### Finding the biaxial strain in the (0001) plane at which ZrTa4C5 (R-3m) reaches a target mean nearest-neighbour distance

Which biaxial strain in the (0001) plane gives ZrTa4C5 (R-3m) a mean nearest-neighbour distance of 2.223 Å? We accept results within 0.003 Å. The calculations use Quantum ESPRESSO with PBEsol. The available settings are -3, -1.5, 0, +1.5 and +3 %. Runs at any other setting are not possible.

We start at 0 %. The result is 2.229 Å. With the value too high, and knowing that stretching a crystal usually moves its atoms apart, we choose -1.5 %. This run gives 2.215 Å. No setting meets the target. The target of 2.223 Å lies between the results for -1.5 % and 0 %, which are neighbours. Neither result is within the tolerance. The closest is 0 %, with 2.229 Å. A straight line between the two results reaches 2.223 Å at about -0.6 %.